Looking through films that contain tellurium for a wanted ionisation energy

The task is to pick out, from 12 films that contain tellurium, a crystal whose ionisation energy is 5.30 eV within 0.05 eV. Candidates are run one after another with rSCAN in VASP 6.6.1. Structures were relaxed beforehand with PBEsol.

Band gap for each candidate, from earlier calculations:

| candidate | crystal structure | film | band gap (eV) |
|---|---|---|---|
| CdHgTeS(11-20) | – | 8 Å, Te at the surface | 1.8 |
| InTlTe2(101) | I4/mcm | 10.8 Å | 0.8 |
| Ge5Te3S2(010) | Cm | 8.0 Å | 0.9 |
| SnTe(001) | rock salt | 12.5 Å | 0.5 |
| Mg4TeS3(11-20) | P3m1 | 4.2 Å | 3.0 |
| CsInTe3(010) | P2_1/c | 19.9 Å | 1.4 |
| Pb5Te2Se3(100) | C2/m | 12.7 Å | 1.1 |
| Hg3Te2Se(100) | I-4m2 | 4.5 Å | 1.2 |
| Sb4Te3Se3(010) | C2/m | 4.2 Å | 1.6 |
| Ge2SnTe2Se(11-20) | P3m1 | 6.3 Å | 0.5 |
| GeSnSb2Te3Se2(010) | Cm | 11.8 Å | 0.7 |
| Sn2PbTe2Se(11-20) | P3m1 | 8.8 Å | 0.8 |

For films that contain tellurium, a larger band gap has mostly gone with a higher ionisation energy in earlier results. This guides the choice here.

Run 1: Ge2SnTe2Se(11-20), with an ionisation energy of 4.77 eV. Going to a larger band gap because the value is too low: Hg3Te2Se(100), band gap 1.2 eV, result 5.27 eV. This is the crystal sought (target 5.30 eV). Search stopped after two runs.